This section looks for a density of 3.78 g/cm³, within 0.30 g/cm³, among 13 crystals that contain sulfur. We compute the density of each candidate separately, with r2SCAN+rVV10 in the unnamed plane-wave code. The known mean atomic mass of the candidates is as follows.

```
candidate,structure,mean atomic mass (u)
As4SeS,P-3m1,68.5
H5C4SNO4,P-1,10.9
Sb4SeS,P-3m1,99.7
CS2,R-3c,25.4
Pb2SeS,P4/mmm,131.4
ZrSiS4,P2/m,41.3
WS2,P6_3mc,82.7
Bi4SeS,P-3m1,157.8
TiMoTe2S2,P3m1,77.2
Hg6Te3SeS2,Pmmm,144.1
SnS2,P6_3mc,60.9
TiMoTeSeS2,P3m1,69.1
ZrSi3S8,P-3m1,36.0
```

In earlier results for crystals that contain sulfur, the mean atomic mass and the density mostly rise together. A higher mean atomic mass thus points to a higher density. This guides the choice.

The first candidate is CS2. Its density comes out at 1.64 g/cm³.

This lies below the target. We therefore try SnS2, whose mean atomic mass is higher, at 60.9 u. Its result is 4.38 g/cm³.

From the last two results, a linear estimate gives a mean atomic mass of about 53.1 u. Among the remaining crystals, ZrSiS4 is nearest, at 41.3 u. The calculation gives 3.31 g/cm³.

The search aimed at 3.78 g/cm³. From the results and the guiding rule, the mean atomic mass of the wanted crystal should fall between 41.3 u and 60.9 u. No untried candidate lies there. The value for ZrSiS4, 3.31 g/cm³, came closest. The search therefore ended without a result.